Question: which of 9 crystals of space group I4mm has a longitudinal speed of sound of 6.59 km/s, within 0.10 km/s? We calculate the longitudinal speed of sound with MACE-MPA-0 in MACE 0.3.16, one candidate at a time. Earlier calculations give the mean nearest-neighbour distance for each candidate, as follows.

<table>
<tr><th>candidate</th><th>mean nearest-neighbour distance (Å)</th></tr>
<tr><td>CoNiRuSi6</td><td>2.35</td></tr>
<tr><td>CoNi2Mo2</td><td>2.51</td></tr>
<tr><td>TiNb2CN2</td><td>2.13</td></tr>
<tr><td>SrPd2AsP</td><td>2.63</td></tr>
<tr><td>ZrHfCrN3</td><td>2.12</td></tr>
<tr><td>TaVWSi6</td><td>2.57</td></tr>
<tr><td>CaRu2AsP</td><td>2.52</td></tr>
<tr><td>Hf2TiCN2</td><td>2.17</td></tr>
<tr><td>Nb2VCN2</td><td>2.11</td></tr>
</table>

Earlier results for crystals of space group I4mm show that those with a larger mean nearest-neighbour distance mostly have a lower longitudinal speed of sound. That guides the choice here. First candidate: TiNb2CN2. Its longitudinal speed of sound comes out at 8.19 km/s. Above target. Next is CoNiRuSi6, with a larger mean nearest-neighbour distance of 2.35 Å. Result: 6.60 km/s. That settles it. This crystal is the one looked for.